The energy above the bulk of 9 sheets that contain selenium is to be calculated with LDA in GPAW 26.7.0, one candidate at a time, until one meets 0.20 J/m² within 0.01 J/m².

Values of the layer spacing from earlier calculations are available for all candidates and appear in the table that follows.

| candidate | form | layer spacing (Å) |
|---|---|---|
| Ni2TeSe | 3 layers | 5.474 |
| InSe | 2 layers | 8.232 |
| MoSeS | 2 layers | 6.202 |
| ZrSe2 | 2 layers | 5.944 |
| GaInSeS | 2 layers | 7.881 |
| HfSe2 | 3 layers | 5.992 |
| SnSeS | 4 layers | 5.752 |
| GaSe | 2 layers | 7.863 |
| WSe2 | 3 layers | 6.412 |

For sheets that contain selenium, earlier results indicate that the energy above the bulk is mostly lower where the layer spacing is larger, and the search made use of this.

The first candidate is GaSe, whose energy above the bulk comes out as 0.14 J/m².

The value falls short of the target, so the next candidate has a smaller layer spacing. This is WSe2, with 6.412 Å, and it gives 0.20 J/m².

The search ends with WSe2, whose result of 0.20 J/m² meets the target of 0.20 J/m², after two runs.